# A worked search: matching a target minimum direct gap among crystals of space group C2/m

Here we search 16 crystals of space group C2/m for one with a minimum direct gap of 1.42 eV, with a tolerance of 0.20 eV. Each step is a PBE0@PBE calculation in GPAW for a single candidate. The geometry of each crystal comes from an earlier relaxation with PBE, a separate method. Here is the mean atomic mass of each candidate, known before the search begins.

```
candidate   mean atomic mass (u)
Pb5SeS4                    124.3
SbAsTe2S                    96.8
Li2AgBr3                    60.2
NaAuO2                      63.0
AlGaS3                      38.6
Rb2GeS3                     56.6
SiGe                        50.4
Y2Si2O7                     31.5
In2Ge2O7                    44.3
Mg3ZnO4                     25.3
TaAlO4                      45.3
Pb6Te3Se2S                 151.3
Na2CO3                      17.7
YTaO4                       55.6
LuAlO3                      50.0
Al2O3                       20.4
```

Earlier results tell us something helpful about crystals of space group C2/m: those with a higher mean atomic mass mostly have a smaller minimum direct gap. We let this guide the search.

We start with SiGe. The calculation gives 1.81 eV. We are above the target, so we go to Rb2GeS3, whose mean atomic mass of 56.6 u is higher. This gives 4.11 eV. The rule of thumb did not hold for Rb2GeS3, whose result moved away from the target. Other things besides the mean atomic mass play a role, so the search goes on. To bring the value down toward the target, we try SbAsTe2S, with a higher mean atomic mass of 96.8 u. The result is 1.34 eV. We are now close enough to the target of 1.42 eV, and this crystal is the one we wanted.